# Ga2InN3 (P-3m1): the strain along [11-20] under uniaxial stress that gives the wanted volume per atom

Calculations with PET-OMat-S+D3(BJ) in UPET are used to find the strain along [11-20] under uniaxial stress at which Ga2InN3 (P-3m1) has a volume per atom of 10.649 Å³, to within 0.010 Å³. No settings other than -2, -1, 0, +1 and +2 % were considered in the runs.

A first run at 0 % gives 10.597 Å³. The result is too low, and stretching a crystal usually gives it more volume. The next setting is therefore +1 %, for which 10.652 Å³ is obtained.

The target of 10.649 Å³ is met within the tolerance, and the search is stopped. For exactly 10.649 Å³, interpolation between the runs suggests a setting of about +0.95 %.